Finding the right biaxial strain in the (0001) plane for a chosen mean nearest-neighbour distance in LuYO3 (P3m1)

At which biaxial strain in the (0001) plane does the mean nearest-neighbour distance of LuYO3 (P3m1) reach 2.242 Å, to within 0.002 Å? Calculations with PBEsol in VASP can answer that. Here the choice is restricted: a run can be set up at -1, 0, +1 and +2 %, but nowhere else.

At +1 %, the starting point, the result is 2.234 Å. The result so far is too low, and physics points the way: stretching a crystal usually moves its atoms apart. Moving accordingly to +2 % gives 2.243 Å.

With that, the target of 2.242 Å is met within the tolerance after two runs. For exactly 2.242 Å, interpolation between the runs gives a setting of about +1.89 %.